### Which of the crystals that contain tantalum has the required minimum direct gap

Among 10 crystals that contain tantalum, we want the one whose minimum direct gap lies within 0.05 eV of 2.16 eV. We calculate the minimum direct gap for one candidate at a time with r2SCAN, using VASP.

The table below lists the volume per atom of each candidate, taken from earlier calculations.

<table>
<tr><th>candidate</th><th>volume per atom (Å³)</th></tr>
<tr><td>TaAu3Te2S2 (Cmm2)</td><td>28.329</td></tr>
<tr><td>TaVAl2O8 (P2)</td><td>9.623</td></tr>
<tr><td>KTaO3 (cubic perovskite)</td><td>12.761</td></tr>
<tr><td>ScTaPb2O6 (Pmm2)</td><td>13.816</td></tr>
<tr><td>TaIrSn (half-Heusler)</td><td>19.845</td></tr>
<tr><td>TaRuSb (half-Heusler)</td><td>19.457</td></tr>
<tr><td>LaTaPb2O6 (Fm-3m)</td><td>16.010</td></tr>
<tr><td>CaTa2O6 (Fm-3m)</td><td>13.565</td></tr>
<tr><td>Ba2ScTaO6 (Pmm2)</td><td>14.105</td></tr>
<tr><td>Ta3NbO10 (Pmm2)</td><td>12.459</td></tr>
</table>

In earlier results for crystals that contain tantalum, candidates with a larger volume per atom mostly showed a smaller minimum direct gap. That trend guides the selection here. The first candidate is Ta3NbO10, and its minimum direct gap comes out at 2.91 eV. Since the value is too high, the next choice is TaIrSn, whose volume per atom of 19.845 Å³ is larger. It yields 1.87 eV. A straight line through the last two results suggests a volume per atom near 17.785 Å³. TaRuSb, at 19.457 Å³, is the nearest remaining candidate and yields 2.16 eV. This crystal meets the target of 2.16 eV within the tolerance, so it is the one we were looking for, found after three runs.